We look for the biaxial strain in the (0001) plane at which MoSe2 (R3m) has a minimum direct gap of 1.65 eV. A deviation of up to 0.01 eV is accepted. Each run is a PBE+D3(BJ) calculation with VASP 6.6.1. Runs can be done at -1.5, -0.75, 0, +0.75 and +1.5 % and nowhere else. Any answer has to come from one of these settings.

We start at 0 %. The result is 1.54 eV. The result lies below the target. A second run at +1.5 % should show the direction. It gives 1.39 eV. Drawing a straight line through the last two results gives about -1.10 %. The next run is at -0.75 %, the nearest option. The result is 1.61 eV. The last two runs suggest, by a straight line, a setting of about -1.16 %. The closest we can use is -1.5 %. It gives 1.65 eV. That is close enough to 1.65 eV. We stop after four runs.